Among 12 crystals that contain yttrium, which has a formation energy of -3.33 eV/atom, within 0.10 eV/atom? To find out, we calculated the formation energy of one candidate at a time with PBEsol in Quantum ESPRESSO. Earlier calculations give the mean nearest-neighbour distance of every candidate. These values are collected in the table below.

| candidate | mean nearest-neighbour distance (Å) |
|---|---|
| Y3Sc2InN6 (Cm) | 2.2985 |
| YIn5N6 (P2/m) | 2.3073 |
| LaYPt4Si4 (P4mm) | 2.5732 |
| YMgRu (Cmcm) | 2.7547 |
| YPtSb (half-Heusler) | 2.8254 |
| YIn3N4 (Pmmm) | 2.3346 |
| YPd2Si2 (I4/mmm) | 2.5241 |
| Y2Si2O7 (P2_1/c) | 1.7450 |
| YScN2 (I4_1/amd) | 2.2693 |
| Y4MgZnS8 (F-43m) | 2.5019 |
| Y2AlGaO6 (P-6m2) | 1.9599 |
| LaYBe2O5 (Cc) | 1.7738 |

The choice is guided by earlier results for crystals that contain yttrium: those with a larger mean nearest-neighbour distance mostly also have a higher formation energy. The search begins with LaYBe2O5. Its formation energy is -3.20 eV/atom. This is above the target, so we turned to Y2Si2O7, whose mean nearest-neighbour distance of 1.7450 Å is smaller. Its result is -3.33 eV/atom. With this result, the crystal is identified after two runs.